### Screening crystals that contain yttrium by maximum zone-centre phonon frequency without LO shift

This memo tracks a search through 9 crystals that contain yttrium for a maximum zone-centre phonon frequency without LO shift of 495 cm⁻¹, within 10 cm⁻¹. Each candidate is run separately with PET-OMat-S in UPET 0.3.1. For each candidate, the mean nearest-neighbour distance from earlier calculations is listed below.

| candidate | mean nearest-neighbour distance (Å) |
|---|---|
| LaYTi2O6 (I-42m) | 2.093 |
| Y4InAgHg2 (R-3m) | 3.182 |
| Y6ScInN8 (P2/m) | 2.395 |
| CsYMg8 (C2/m) | 3.177 |
| YTi2Si2 (P-3m1) | 2.630 |
| Y2CN (R-3m) | 2.482 |
| YFeBi2O6 (R3) | 2.137 |
| Y2MgTe4 (P-6m2) | 2.891 |
| YHfCo11 (Imm2) | 2.412 |

Earlier results for crystals that contain yttrium show that a larger mean nearest-neighbour distance mostly goes with a lower maximum zone-centre phonon frequency without LO shift. We use that to guide the choice. First up is LaYTi2O6, with a maximum zone-centre phonon frequency without LO shift of 600 cm⁻¹. Above target, so on to Y6ScInN8, where the mean nearest-neighbour distance is larger (2.395 Å). It gives 559 cm⁻¹. A linear estimate from the last two points lands at about 2.866 Å for mean nearest-neighbour distance. The closest remaining candidate is Y2MgTe4 (2.891 Å), which gives 230 cm⁻¹. A straight line through the last two results puts the target at a mean nearest-neighbour distance of about 2.491 Å. Of the crystals left, Y2CN comes nearest, at 2.482 Å, and it gives 493 cm⁻¹. This crystal fits the requirement, which wraps up the search after four runs.